## The strain along [11-20] under uniaxial stress that gives Si2GeSn (P3m1) a chosen volume per atom

At which strain along [11-20] under uniaxial stress does the volume per atom of Si2GeSn (P3m1) reach 24.24 Å³? A deviation of 0.01 Å³ is allowed. The runs use PET-OMAD-S in UPET. The settings at which a calculation may be performed are restricted to 0, +0.75, +1.5 and +2.25 %.

The first run is at +0.75 %. It gives 24.08 Å³. So far the result was too low. It is known that stretching a crystal usually gives it more volume. That pointed to +1.5 % as the next setting. The run gave 24.16 Å³. A linear estimate from the last two runs points to about +2.25 %. The run at +2.25 % is the nearest possible. Its value is 24.24 Å³. The target is met within the tolerance. That ends the search after three runs.